Goal: find the biaxial strain in the (001) plane at which the mean nearest-neighbour distance of Ta (P4_2/mnm) reaches 2.7329 Å, within 0.0006 Å. Calculated with SevenNet-0 in SevenNet 0.13.0. The available settings are -1, -0.5, 0, +0.5 and +1 %. Nothing in between can be run.

First run at 0 %: 2.7294 Å. The result is too low. From physics, stretching a crystal usually moves its atoms apart. So the search goes to +1 %. It gives 2.7369 Å.

A line through the last two points hits the target near +0.47 %. Closest option is +0.5 %. Got 2.7329 Å. This meets the target of 2.7329 Å. Done after three runs.